At which thickness of a film with (111) faces does the band gap of Cu2O (Pn-3m) reach 0.79 eV? A deviation of 0.02 eV is allowed. The runs use PBE in Quantum ESPRESSO. The settings at which a calculation may be performed are restricted to 5, 7.5, 10 and 12.4 Å.

The first result is 0.57 eV. It comes from the run at 7.5 Å.

The value is below the target. The direction is not yet known. A second run at 5 Å gives 0.79 eV. The value is close enough to the target. No further runs are needed.